This memo records a search for the strain along [11-20] under uniaxial stress at which Ga3InSe4 (P3m1) has a transverse strain of -0.172 %, within 0.040 %, using PET-OMat-S+D3(BJ) in UPET 0.3.1. The accessible settings are limited to -1.5, -0.75, +0.75 and +1.5 %.

The search starts at -0.75 %, which gives 0.180 %. A crystal that is stretched in one direction usually shrinks across it. With the value too high, this points to +0.75 % as the next setting. Result: -0.190 %. This satisfies the tolerance, so no further runs are needed. Total: two runs. Interpolating between the runs places the exact value of -0.172 % near +0.677 %.